Data on Al2GaInN4 (P-42m): maximum zone-centre phonon frequency without LO shift versus biaxial strain in the (001) plane

The search described below seeks the biaxial strain in the (001) plane at which Al2GaInN4 (P-42m) has a maximum zone-centre phonon frequency without LO shift of 662.96 cm⁻¹, within 0.60 cm⁻¹, with every run done with PBEsol in the unnamed plane-wave code. Runs are available at -0.5, 0, +0.5 and +1 % and at no other settings, which means the setting in question can only be one of these.

A first calculation at 0 % yields 667.28 cm⁻¹. As the result is too high and the direction of change is not yet known, the next run is placed at -0.5 %, which yields 671.64 cm⁻¹.

A linear estimate from the last two results places the target near +0.50 %. The closest setting available is +0.5 %, where the value is 663.31 cm⁻¹. Since the value is within the tolerance, the search ends at this run, having used three runs in total.